This page records a search among 12 crystals that contain tantalum for a formation energy of -3.0835 eV/atom (tolerance 0.1000 eV/atom). Each candidate was calculated individually with PBE as implemented in CP2K 2026.2.

The mean nearest-neighbour distance of each candidate is known from earlier calculations and is listed in the table below.

\begin{tabular}{lrr}
\hline
candidate & structure & mean nearest-neighbour distance (Å) \\
\hline
TaVSi4 & Amm2 & 2.50 \\
Ta3WC4 & Pm-3m & 2.22 \\
TaMoSnC & Pmm2 & 2.22 \\
Ta2NbC3 & Immm & 2.22 \\
TaW7 & C2/m & 2.74 \\
Sr2TiTaO6 & P4/mmm & 2.14 \\
YZrTaV & Pmm2 & 2.90 \\
LaTaO4 & Cmmm & 2.06 \\
TaNb3P4 & Pmmm & 2.51 \\
TaBiS2 & R-3m & 2.72 \\
TaV3C4 & Pm-3m & 2.13 \\
TaAl10Co & R-3 & 2.69 \\
\hline
\end{tabular}

In earlier results for crystals that contain tantalum, crystals with a larger mean nearest-neighbour distance have mostly shown a higher formation energy. This observation is used to choose among the candidates.

The value obtained for TaMoSnC, the starting candidate, is 0.8626 eV/atom.

As the result exceeds the target, the search moves to a smaller mean nearest-neighbour distance. The next candidate, LaTaO4 (2.06 Å), yields -3.0090 eV/atom.

Since the value is within the tolerance, this crystal is identified as the one sought, and no further candidates need to be examined.